Biaxial strain in the (001) plane required for a given mean nearest-neighbour distance of Al3Ga2As5 (I-4m2)

This search looks for the biaxial strain in the (001) plane that gives Al3Ga2As5 (I-4m2) a mean nearest-neighbour distance of 2.451 Å, allowing 0.001 Å. All runs are done in VASP with r2SCAN+D3(BJ). The settings at which a run can be performed are -1.6, -0.8, 0, +0.8 and +1.6 %, and no intermediate values are available.

Run 1 is made at 0 %. Result: 2.444 Å. +1.6 % is chosen next because the value so far is too low and stretching a crystal usually moves its atoms apart. It gives 2.457 Å.

A straight line through the two latest results gives about +0.86 %. The nearest setting that can be used is +0.8 %. It gives 2.451 Å. This meets the target of 2.451 Å within the tolerance, and the search is complete after three runs.